## Search among crystals that contain nickel for a crystal with the wanted shear modulus

Which of 14 crystals that contain nickel has a shear modulus of 76.35 GPa, within 1.00 GPa? We calculate the shear modulus for one candidate at a time with EAM in LAMMPS 22 Jul 2025.

Earlier calculations provide the following values of the volume per atom for the candidates.

| candidate | structure | volume per atom (Å³) |
|---|---|---|
| Ta8Ni3Pt | Ibam | 16.0 |
| Al8Co3Ni | Pm-3m | 14.9 |
| Fe8Co4Ni3Pd | Pmm2 | 11.7 |
| FeNi4 | C2/m | 10.6 |
| CoNi6Pt | Fm-3m | 11.1 |
| Co4NiCu | Cm | 11.2 |
| Fe2Co3Ni3 | Pmmm | 11.2 |
| FeCo2Ni4Cu | Pmm2 | 11.2 |
| Fe2Co3Ni3 | Pmc2_1 | 11.2 |
| CoNiPt4 | P4/mmm | 13.5 |
| CoNi3Ag4 | R3m | 14.4 |
| NiCu2Pt | I4/mmm | 11.7 |
| Co3NiPdPt | Pmm2 | 12.3 |
| CoNiPt | P3m1 | 12.2 |

The search draws on earlier results for crystals that contain nickel, which show that a larger volume per atom mostly comes with a lower shear modulus. First, we calculate Co4NiCu and obtain 66.99 GPa. Since the value is too low, the next choice is FeNi4, with a smaller volume per atom of 10.6 Å³. The calculation returns 102.04 GPa. From a straight line through the two latest points, the target lies at a volume per atom of about 11.0 Å³. Among the rest, CoNi6Pt with 11.1 Å³ is closest. It returns 76.13 GPa. This crystal is the one the search looks for, so the search ends here.